The search covers 10 crystals that contain iron, with a target net spin moment per atom of 0.716 μB and a tolerance of 0.020 μB. Calculations are made with r2SCAN+rVV10 in VASP, one candidate at a time. The crystal structures were relaxed with rev-vdW-DF2 before these calculations.

The table below lists the density of states near the Fermi level of every candidate, as obtained in earlier calculations.

<table>
<tr><th>candidate</th><th>DOS within 0.2 eV of the Fermi level (states/eV per atom)</th></tr>
<tr><td>MnFeTeSe (Pmm2)</td><td>0.5</td></tr>
<tr><td>Fe2TeSe (P4mm)</td><td>0.6</td></tr>
<tr><td>FeCuI4 (Cm)</td><td>0.7</td></tr>
<tr><td>FeI2 (CdI2 type)</td><td>0.9</td></tr>
<tr><td>FeBr2 (P-3m1)</td><td>0.8</td></tr>
<tr><td>FePb2N2 (I4/mmm)</td><td>0.3</td></tr>
<tr><td>FeNiTeSe (Pmm2)</td><td>1.0</td></tr>
<tr><td>FeBr2 (CdI2 type)</td><td>0.8</td></tr>
<tr><td>FeSe (rock salt)</td><td>1.5</td></tr>
<tr><td>FeCuO4 (Amm2)</td><td>0.5</td></tr>
</table>

For crystals that contain iron, earlier calculations indicate that the net spin moment per atom is mostly larger where the density of states near the Fermi level is higher. Candidates are selected with this in mind.

A net spin moment per atom of 0.795 μB is obtained for FeNiTeSe, the first candidate. This is too high, so a crystal with a lower density of states near the Fermi level is taken next: FeI2, with 0.9 states/eV per atom. It gives 1.333 μB. The result for FeI2 moved away from the target, against the rule of thumb, so the density of states near the Fermi level is not all that counts. The search is continued. Since the value is too high, FePb2N2 is calculated next for its lower density of states near the Fermi level of 0.3 states/eV per atom. The result is 0.723 μB. This crystal is therefore the one that was sought, and the search ends.